The task is to find the biaxial strain in the (001) plane at which Mo (bcc) has a product of resistivity and mean free path of 6.456 ×10⁻¹⁶ Ω m², to within 0.020 ×10⁻¹⁶ Ω m². The calculations use r2SCAN in the unnamed code. Only the settings -1.6, -0.8, 0, +0.8 and +1.6 % are available for runs.

The search begins at −1.6 %, with a result of 6.031 ×10⁻¹⁶ Ω m².

The first result, taken at an end of the range, was too low. This leaves only one direction open. Running with −0.8 % gives 6.152 ×10⁻¹⁶ Ω m².

The last step went the right way but not far enough. The next run, at +0.8 %, gives 6.344 ×10⁻¹⁶ Ω m².

Fitting a straight line to the last two results puts the target near +1.73 %. The run at +1.6 %, the nearest setting, gives 6.451 ×10⁻¹⁶ Ω m².

The deviation from the target of 6.456 ×10⁻¹⁶ Ω m² is within the tolerance, so no further runs are needed.